For Pd2Ge (P-62m), which biaxial strain in the (10-10) plane brings the mean nearest-neighbour distance to 2.552 Å, give or take 0.002 Å? We find out by running PET-OMat-S in UPET 0.3.1. In this set of calculations, runs are possible at 0, +1.5, +3 and +4.5 % and nowhere in between.

At 0 %, the first result is 2.562 Å. We started at the edge of the range and landed too high. From here the search can only go one way, so we try +1.5 %. This gives 2.552 Å. That meets the target, so we stop after two runs.